We search for the pressure that brings the volume per atom of BN (P-6m2) to 8.787 Å³ ± 0.020 Å³. All runs use rev-vdW-DF2 in Quantum ESPRESSO. Only the settings 0, 0.5, 1 and 1.5 GPa can be used.

The first run, at 0 GPa, gives 8.912 Å³. The value so far is too high. Since pressure lowers the volume per atom, the next setting is 0.5 GPa. It gives 8.781 Å³. That is close enough to 8.787 Å³. No further runs are needed. An interpolation between runs puts the exact value of 8.787 Å³ at about 0.477 GPa.